We search 14 crystals that contain magnesium for a maximum zone-centre phonon frequency without LO shift of 661.5 cm⁻¹, allowing 20.0 cm⁻¹ either way. One candidate at a time, the maximum zone-centre phonon frequency without LO shift is calculated with MACE-MPA-0 in MACE. Earlier calculations provide the volume per atom of every candidate, as listed here.

```
candidate	volume per atom (Å³)
Mg2ScTaO6 (Fm-3m)	13.0
Mg2SeS (R-3m)	19.2
MgZnPbN2 (P2/c)	14.8
MgAlInO4 (Imma)	11.5
MgCoO2 (Ama2)	12.7
MgSc2GeO6 (P2_1/c)	10.3
MgAl4CuO8 (F-43m)	9.8
MgZn2Cd3O6 (P31m)	14.6
Mg2In2HgSn (Pm)	24.6
Mg2SiSnN4 (I-4)	12.6
MgHgSe2 (P3m1)	29.1
Mg2Zn2CdS5 (Imm2)	22.5
Mg2HfSn2O8 (C2/m)	13.0
MgGa2Sb2 (R-3m)	27.1
```

Earlier results show that, for crystals that contain magnesium, the maximum zone-centre phonon frequency without LO shift is mostly lower where the volume per atom is larger. This is the rule we use to pick candidates. First up is MgCoO2. Its maximum zone-centre phonon frequency without LO shift is 548.0 cm⁻¹. The result is below the target. We therefore move to a smaller volume per atom and try MgAl4CuO8 (9.8 Å³), which gives 725.0 cm⁻¹. From a straight line through the previous two results, the target should sit at a volume per atom near 10.8 Å³. The best match left is MgSc2GeO6, whose volume per atom is 10.3 Å³, and it gives 662.2 cm⁻¹. So this crystal is the one we were searching for, and we can stop here.